Using the biaxial strain in the (100) plane to reach a given mean nearest-neighbour distance for Si6GeC7 (I-4m2)

Using MACE with MACE-MPA-0+D3(BJ), we search for the biaxial strain in the (100) plane at which the mean nearest-neighbour distance of Si6GeC7 (I-4m2) equals 1.895 Å within 0.002 Å. Calculations are possible at -3, -2, -1 and 0 %, but not at any setting in between.

The first calculation is made at -3 % and gives 1.855 Å. At this stage the value is too low. We know that stretching a crystal usually moves its atoms apart, so we move to -2 % and obtain 1.868 Å. A linear estimate from the last two runs puts the target at about +0.1 %. The nearest setting we can use is 0 %, giving 1.895 Å. As this falls within the tolerance, we stop the search, having made three runs in total.